Task: find the pressure at which the density of MgZnO2 (P-4m2) reaches 5.019 g/cm³, within 0.040 g/cm³. Calculations use PBEsol in Quantum ESPRESSO. The calculations cover 0, 5, 10 and 15 GPa. No other settings are available.

At 0 GPa, the first calculation gives 4.274 g/cm³. Current result: too low. From physics, pressure raises the density. So the search moves to 5 GPa. Result: 4.427 g/cm³. Moving the right way, but not yet there. Next run: 10 GPa. It gives 4.567 g/cm³. The last step went the right way but not far enough. Next is 15 GPa, further on. It gives 5.010 g/cm³. The run at 15 GPa gives 5.010 g/cm³. This is within tolerance. Done in four runs.

For reference, each run is listed below in sequence.

```
pressure (GPa)  density (g/cm³)
0                         4.274
5                         4.427
10                        4.567
15                        5.010
```